For BaHg2As2 (I4/mmm), we search for the strain along [110] under uniaxial stress that gives a uniaxial stress of 0.464 GPa within 0.100 GPa, calculating each setting with WC in SIESTA 5.4.2. Keep in mind that calculations are available only at -2.4, -1.2, +1.2 and +2.4 %, so the answer has to be one of these settings.

The calculation at +2.4 % comes out at 1.032 GPa. So far the result is too high. Recall that more stretching needs more tensile stress. Following that, we try +1.2 % next and obtain 0.512 GPa. That is close enough to the target of 0.464 GPa, and the search ends after two runs.